# How the pressure can bring AlB3As4 (Imm2) to a wanted mean nearest-neighbour distance

At which pressure does the mean nearest-neighbour distance of AlB3As4 (Imm2) come to 2.092 Å, within 0.001 Å? This question is answered here with rev-vdW-DF2 calculations in VASP. Only the settings 0, 1.5, 3 and 4.5 GPa were available for the runs.

The first run, at 0 GPa, gives 2.100 Å. It is known that pressure usually brings the atoms closer together. As the current value was too high, this pointed towards 3 GPa, and that run returned 2.085 Å. From a linear estimate based on the last two runs, the target should be reached at about 1.6 GPa. Running at the nearest available setting, 1.5 GPa, gives 2.092 Å. As this falls within the allowed deviation from 2.092 Å, the search stopped here, having taken three runs in total.

All the runs discussed so far are summarised below in the sequence in which they were performed.

```
pressure (GPa)	mean nearest-neighbour distance (Å)
0	2.100
3	2.085
1.5	2.092
```